### Locating a target mean nearest-neighbour distance among crystals that contain gallium

Which of the 15 crystals that contain gallium reaches a mean nearest-neighbour distance of 2.623 Å, within 0.020 Å? To answer this, PET-OMAD-S calculations in UPET are run for one candidate at a time. Each candidate's mean atomic mass, known beforehand, appears in the table below.

```
candidate     structure  mean atomic mass (u)
AlGa3AsP3           R3m                 50.50
Al2GaIn2As5         R3m                 72.79
AlGa7As8           P3m1                 69.65
Sc2V2AlGaAs2       P2_1                 54.79
AlGaIn2Se6        P-6m2                 80.02
Nb3Ga             Pm-3n                 87.11
Al7Ga2As6P3          Cm                 48.38
Sc2GaCu3O6         C2/m                 37.19
Ga4InAs2P3           Cm                 63.65
Ga5In2Sb5P2          Cm                 89.21
GaIr               Pnma                130.97
Sc3GaN4          I4/mmm                 32.58
Nb6GaSb            Pm-3                 93.61
AlGa2In3Sb6          C2                103.45
ScZrGa2            Pmmm                 68.91
```

For crystals that contain gallium, earlier results point to a link: a higher mean atomic mass usually comes with a larger mean nearest-neighbour distance. The search uses this as a guide.

The search opens with AlGa3AsP3, which gives 2.368 Å. The value lies below the target, so the search turns to a higher mean atomic mass and takes AlGaIn2Se6, at 80.02 u. This gives 2.570 Å. Linear estimation from the last two results suggests a mean atomic mass of about 87.77 u. With 87.11 u, Nb3Ga is the nearest candidate left. It yields 2.637 Å. This crystal is the one the search was looking for, found after three runs.